**In2Cd3SiO8 (Cm): the biaxial strain in the (100) plane required for a specified band gap**

To locate the biaxial strain in the (100) plane giving a band gap of 0.45 eV (within 0.01 eV) for In2Cd3SiO8 (Cm), a series of PBE calculations was run in SIESTA 5.4.2. The grid of settings comprised -2, -1, 0 and +1 % only.

The first run, at +1 %, gave 0.25 eV. Since the result from the extreme setting used first was too low, all remaining candidates lay on one side of it. The run with 0 % followed and yielded 0.36 eV.

A linear estimate from the last two runs placed the target near -0.8 %, so the next run was made at -1 %, the closest available setting. It gave 0.45 eV. This lay close enough to the target of 0.45 eV, and the search stopped after three runs.